The aim here is to find the thickness of a film with (100) faces that gives MnAlGe (P4/nmm) a density of states near the Fermi level of 0.794 states/eV per atom, within 0.020 states/eV per atom. All runs use PBE, in Quantum ESPRESSO. The available runs are limited to 3.9, 5.8, 7.8 and 9.7 Å.

The search starts at 7.8 Å. This gives 0.597 states/eV per atom. The value is too low. The direction is not yet known. A second run at 9.7 Å gives 0.537 states/eV per atom. The result is further from the target than before. The search turns to 5.8 Å, on the other side. It gives 0.798 states/eV per atom. This meets the target of 0.794 states/eV per atom within the tolerance. The search is complete.